Take 14 films that contain yttrium. We look for a density of states near the Fermi level of 1.285 states/eV per atom, with a tolerance of 0.040 states/eV per atom. We calculate one crystal after another with PBE in GPAW. Here is the mean nearest-neighbour distance of each candidate. We know these from earlier calculations.

```
candidate         crystal structure                    film  mean nearest-neighbour distance (Å)
YIrC2(010)                     Amm2                  11.6 Å                                1.850
YMnAs2(100)                  P4/nmm                   7.7 Å                                2.566
YNi2Si2(100)                 I4/mmm                   7.9 Å                                2.395
YTe(11-20)                NiAs type                   8.5 Å                                3.022
LiYAlSi2(100)                  Imm2                   4.0 Å                                2.568
YSi(100)                       Cmcm                   4.3 Å                                2.658
YGa2Pt2(100)                 I4/mmm                   6.2 Å                                2.624
LuY(0001)                         –  11 Å, Y at the surface                                3.428
YMg(110)                  CsCl type                  13.4 Å                                3.252
NaYInAg(110)                   P4mm                   7.7 Å                                3.111
CaYAgGe(100)                   C2/m                  11.0 Å                                2.876
LiYGa4(11-20)                 P-6m2                   6.5 Å                                2.752
CaYAl4Si4(11-20)                  –   8 Å, Y at the surface                                2.595
YScP2(001)                        –  11 Å, Y at the surface                                2.653
```

Earlier results for films that contain yttrium show a trend. Those with a larger mean nearest-neighbour distance mostly have a higher density of states near the Fermi level. We use this to guide the choice.

Take YSi(100) first. It gives 0.658 states/eV per atom. We fell short. So we pick NaYInAg(110), which has a larger mean nearest-neighbour distance of 3.111 Å. The result is 0.740 states/eV per atom. Below target. We go to LuY(0001), with its larger mean nearest-neighbour distance of 3.428 Å, and get 2.249 states/eV per atom. A linear estimate from the last two points says the mean nearest-neighbour distance should be about 3.225 Å. The closest remaining candidate is YMg(110), with 3.252 Å. Its result is 1.271 states/eV per atom. That is close enough to the target. This crystal is the one, and it took four runs to find.